The aim was to identify, among 10 crystals that contain yttrium, a crystal whose shear modulus is 36 GPa to within 3 GPa, with each candidate calculated in turn by SevenNet-l3i5 in SevenNet.

Earlier calculations provide the volume per atom for every candidate, as summarized below.

| candidate | volume per atom (Å³) |
|---|---|
| YScAl4 (Pmma) | 19.32 |
| YSc4AlN6 (C2) | 11.69 |
| Y4PSe3 (Pm-3m) | 23.79 |
| Y2GaN3 (P3m1) | 16.27 |
| YSc2InN4 (I4/mmm) | 12.84 |
| YNiRh4 (Cmmm) | 16.63 |
| YHF2 (P4/mmm) | 20.55 |
| YCd4PO4 (P4/mmm) | 16.94 |
| Y4PTe3 (Pm-3m) | 27.83 |
| Y2AuO4 (I4/mmm) | 14.01 |

The choice among the candidates is guided by earlier results for crystals that contain yttrium, in which a larger volume per atom mostly came with a lower shear modulus. We began with YCd4PO4, whose shear modulus comes out as 30 GPa. Being too low, this led us to a candidate with a smaller volume per atom, namely Y2GaN3 (16.27 Å³), for which the calculation gives 19 GPa. This result for Y2GaN3 goes against the rule of thumb, moving away from the target, and so the volume per atom cannot be all that matters. Since the result falls short of the target, we moved to a smaller volume per atom and calculated YSc2InN4 (12.84 Å³), obtaining 99 GPa. The value lies above the target, and the next candidate, Y2AuO4, has a larger volume per atom of 14.01 Å³. It yields 35 GPa. This matches the target of 36 GPa within the tolerance, so this crystal is the one in question.